To determine the strain along [001] under uniaxial stress at which TiVSi3Ge (C2) attains a density of 5.182 g/cm³, within 0.005 g/cm³, a series of PET-MAD-S 1.6 calculations was carried out in UPET 0.3.1. Only the settings -1.6, -0.8, 0, +0.8 and +1.6 % can be examined, as the runs are restricted to these values.

The value obtained at 0 %, the starting point, is 5.204 g/cm³. It is known that stretching a crystal usually lowers its density. As the result so far was too high, the search continued with +0.8 %, yielding 5.180 g/cm³. This is close enough to the target of 5.182 g/cm³, and the search ended after two runs. Exactly 5.182 g/cm³ would correspond, by interpolation between the runs, to roughly +0.733 %.